**A target refractive index among crystals that contain antimony**

Our target is a refractive index of 2.5, within 0.1, among 10 crystals that contain antimony. The refractive index is calculated one crystal at a time with PBEsol in the unnamed plane-wave code. Here is the minimum direct gap for each candidate, taken from earlier calculations.

| candidate | structure | minimum direct gap (eV) |
|---|---|---|
| Ba2YSbO6 | Fm-3m | 3.96 |
| RbSbF6 | R-3 | 5.10 |
| K2TaSbO6 | Fm-3m | 2.67 |
| TiCoSb | half-Heusler | 1.81 |
| NbSbO4 | Pnna | 2.73 |
| Ba2LaSbO6 | Fm-3m | 4.17 |
| Mg2TaSb3O12 | Cmm2 | 1.89 |
| NbSbO4 | P2_1/c | 2.09 |
| LuSbO4 | I4_1/a | 2.26 |
| AlSb | zinc blende | 1.47 |

For crystals that contain antimony, earlier results suggest a simple rule: a larger minimum direct gap mostly means a lower refractive index. We follow it here. The first candidate is K2TaSbO6, and its refractive index comes out as 2.1. Too low, so we move to a smaller minimum direct gap and try LuSbO4 (2.26 eV), which gives 2.2. The value is too low. Going to a smaller minimum direct gap, the next candidate is TiCoSb at 1.81 eV, giving 4.5. Going by a straight line through the last two points, a minimum direct gap of about 2.20 eV should hit the target. The nearest candidate left is NbSbO4 (P2_1/c) (2.09 eV), giving 2.5. That is within the tolerance, so the search is over.